**Matching a wanted net spin moment per atom among crystals that contain iron**

We search 12 crystals that contain iron for a net spin moment per atom of 1.115 μB, allowing a deviation of 0.060 μB. The calculations, one candidate at a time, use LDA in Quantum ESPRESSO. Before these calculations, all structures were relaxed with a different method, r2SCAN.

From earlier calculations we know the density of states near the Fermi level of each candidate, and these values are collected in the table that follows.

| candidate | DOS within 0.2 eV of the Fermi level (states/eV per atom) |
|---|---|
| LaFe5 (P6/mmm) | 1.2 |
| FePdTe2 (P-3m1) | 1.3 |
| FeCo3 (Cu3Au type) | 1.1 |
| Fe3CoB4 (Pm) | 0.7 |
| AlFeO3 (R3c) | 0.3 |
| Ba2NbFeO6 (P4/mmm) | 0.3 |
| Fe2O3 (R-3c) | 1.3 |
| Sr2NbFeO6 (P4/mmm) | 0.3 |
| FeNiPdPt (P2/m) | 1.0 |
| Sr2HfFeO6 (Fm-3m) | 0.4 |
| FeTe (NiAs type) | 1.2 |
| FeO (rock salt) | 0.7 |

Earlier results for crystals that contain iron show that those with a higher density of states near the Fermi level mostly have a larger net spin moment per atom, and we use this to guide the choice of candidates.

We begin the search with Sr2HfFeO6, obtaining a net spin moment per atom of 0.200 μB.

Because the value is below the target, we look for a higher density of states near the Fermi level and take FeNiPdPt (1.0 states/eV per atom). Its result is 1.084 μB.

With this result the search is over, because this crystal is the one being sought.